Finding the biaxial strain in the (001) plane that gives Co2Ni3Si10 (Immm) a chosen strain normal to the plane

Problem: find the biaxial strain in the (001) plane for which the calculated strain normal to the plane of Co2Ni3Si10 (Immm) lies within 0.2 % of −1.6 %. Method: PET-OMat-S, in UPET 0.3.1. Only the following settings are available for runs: -2, -1, +1 and +2 %.

The first run, at −1 %, gives 0.9 %. The value so far is too high. Since a crystal that is stretched in a plane usually gets thinner across it, the next setting should be +2 %. The run at +2 % gives −2.0 %.

The results at −1 % and +2 % bracket the target. A run at +1 %, between the two, yields −1.0 %. Between +1 % and +2 %, which are adjacent settings, the result crosses the target of −1.6 %. Neither of them is within the tolerance, however. Of the two, +2 % comes closest with −2.0 %. Drawing a straight line between the two results, we would expect the target at about +1.6 %.